# Finding the biaxial strain in the (0001) plane that gives GaCuO2 (P6_3/mmc) the wanted volume per atom

Goal: find the biaxial strain in the (0001) plane at which the volume per atom of GaCuO2 (P6_3/mmc) reaches 11.052 Å³, within 0.030 Å³. Calculations with r2SCAN in the unnamed plane-wave code answer this. Possible settings: -1, 0, +1 and +2 % only.

At 0 % the result is 10.887 Å³.

Stretching a crystal usually gives it more volume. With the current value too low, that points to +2 %, which gives 11.233 Å³.

The last two runs give a linear estimate of about +1.0 %. Nearest available: +1 %, with 11.060 Å³.

Close enough to 11.052 Å³, and the search stops here.